This section finds the pressure giving CaMg2Sb2 (P-3m1) a Debye temperature of 312.32 K, within 2.00 K, using PBEsol calculations in VASP. The data set contains runs at 0, 2, 4, 6 and 8 GPa and at no other settings.

A first calculation at 8 GPa gives 316.75 K. After the first run, at a boundary setting, the value exceeded the target. The search continues on the one remaining side with 6 GPa, which yields 311.83 K. This value meets the target within the tolerance, and the search is finished after two runs. Interpolating between the calculated points gives about 6.20 GPa for exactly 312.32 K.